Biaxial strain in the (001) plane required for a given density of AgAuHg2 (Pmm2)

For AgAuHg2 (Pmm2), the biaxial strain in the (001) plane is varied until the density equals 15.728 g/cm³ within 0.004 g/cm³. Each run uses PET-OMAD-S in UPET. Only the settings -2.25, -1.5, -0.75 and 0 % are accessible to the calculations.

Starting point: 0 %, with a result of 15.685 g/cm³. The current value is too low. Since stretching a crystal usually lowers its density, the next run moves to -1.5 %, which gives 15.743 g/cm³.

The target lies between the results at -1.5 % and 0 %, so the next run is at -0.75 %, between them. It gives 15.726 g/cm³. This is within the tolerance of the target, and the search stops after three runs.